### On the choice of share of Bi replaced by Sb that gives Nb3Bi (Pm-3n) a desired lattice parameter a

Calculations with PET-MAD-S 1.6 in UPET are used to determine the share of Bi replaced by Sb at which Nb3Bi (Pm-3n) attains a lattice parameter a of 5.351 Å, to within 0.003 Å. The calculations, however, can be carried out only at the settings 0, 25, 50, 75 and 100 %, and the answer must therefore be sought among these values.

The search opens with a run at 75 %, which gives 5.307 Å. The value is below the target, and a single run leaves open which way to go. A further run is therefore made at 25 %, with the result 5.337 Å.

Drawing a straight line through the last two points, one expects the target near 2 %. The run at 0 %, the nearest setting to this, yields 5.351 Å. With this value inside the tolerance, the search comes to an end.

Taken together, the runs form the sequence set out in the following table.

| share replaced (%) | a (Å) |
|---|---|
| 75 | 5.307 |
| 25 | 5.337 |
| 0 | 5.351 |